Among 10 films with (11-20) faces, we seek one whose ionisation energy is 6.44 eV within 0.07 eV, calculating candidates one by one with revPBE in GPAW 26.7.0. All structures had been relaxed beforehand at the PBE level. The table below lists the band gap of each candidate, taken from calculations carried out previously.

| candidate | crystal structure | film | band gap (eV) |
|---|---|---|---|
| AlInAsP(11-20) | R3m | 10.3 Å | 0.964 |
| GaInAsN(11-20) | P3m1 | 5.6 Å | 0.293 |
| AlGaAsN(11-20) | R3m | 7.1 Å | 0.838 |
| CaClF(11-20) | P6_3/mmc | 5.9 Å | 4.932 |
| Zr2Rh2BiSb(11-20) | R3m | 9.0 Å | 0.242 |
| BN(11-20) | wurtzite | 5.1 Å | 3.977 |
| Mg2Zn8Te5S5(11-20) | – | 8 Å, Te at the surface | 2.396 |
| AlInSbP(11-20) | R3m | 4.3 Å | 1.685 |
| Zn3CdS4(11-20) | – | 8 Å, S at the surface | 2.355 |
| NaYS2(11-20) | R-3m | 8.0 Å | 2.538 |

In earlier results for films with (11-20) faces, the band gaps and ionisation energies have mostly risen together, a larger band gap usually meaning a higher ionisation energy. The selection follows this pattern.

1. The first candidate is Zn3CdS4(11-20), whose ionisation energy comes out at 6.10 eV.
2. To raise the result, a candidate with a larger band gap is needed, and NaYS2(11-20) (2.538 eV) is calculated next, giving 4.95 eV.
3. Contrary to the rule of thumb, NaYS2(11-20) has moved away from the target, and so the band gap cannot be the only factor. We carry on with the remaining candidates. As the result falls short of the target, the next candidate should have a larger band gap. CaClF(11-20), with 4.932 eV, yields 6.59 eV.
4. This is too high, so a crystal with a smaller band gap is taken next: BN(11-20), whose band gap is 3.977 eV. It gives 6.44 eV.

The target of 6.44 eV is matched to within the tolerance, and the search among the crystals stops here.